Setting the maximum zone-centre phonon frequency without LO shift of Si7Sn (Amm2) through the choice of biaxial strain in the (001) plane

Using tblite with GFN1-xTB, we change the biaxial strain in the (001) plane for Si7Sn (Amm2) until its maximum zone-centre phonon frequency without LO shift lies within 2 cm⁻¹ of 443 cm⁻¹. Runs can be done only at -2, -1, 0, +1 and +2 %.

The run at 0 % comes first and returns 461 cm⁻¹. The value exceeds the target. To find the direction, a second run is made at -2 %. It gives 476 cm⁻¹. From a straight line through the last two points, the target lies at about +2.4 %. At +2 %, the nearest available setting, the run gives 444 cm⁻¹. That meets the target 443 cm⁻¹ within the tolerance. Search complete after three runs.